A screen of crystals that contain niobium for a chosen shear modulus

The task is to find, among 10 crystals that contain niobium, a crystal with a shear modulus of 106 GPa within 4 GPa. We calculate one candidate after another with PET-OMat-S, using UPET. From earlier calculations, I already know the formation energy of every candidate:

| candidate | structure | formation energy (eV/atom) |
|---|---|---|
| TaNbP2 | P4/mmm | -0.5037 |
| NbInS4 | R-3m | -0.4792 |
| TiTaNb2Rh4 | Amm2 | -0.5224 |
| Sc2ZrNbAg4 | Pmm2 | -0.0057 |
| Nb2Cr3Mo | R-3m | 0.0045 |
| NbSiAs | P4/nmm | -0.5916 |
| NbP | WC type | -0.9901 |
| Zr4Nb2C3N3 | P3m1 | -1.2096 |
| TaNb5N6 | P-62m | -1.0815 |
| HfNbSi4 | F222 | -0.5030 |

Earlier results for crystals that contain niobium show that those with a higher formation energy mostly have a lower shear modulus. I use this to guide the choice.

1. Our first calculation treats Nb2Cr3Mo and gives a shear modulus of 52 GPa.
2. To raise the result, we look for a crystal with a lower formation energy. HfNbSi4, at -0.5030 eV/atom, gives 106 GPa.

This matches 106 GPa within the tolerance, so the search ends here after two runs.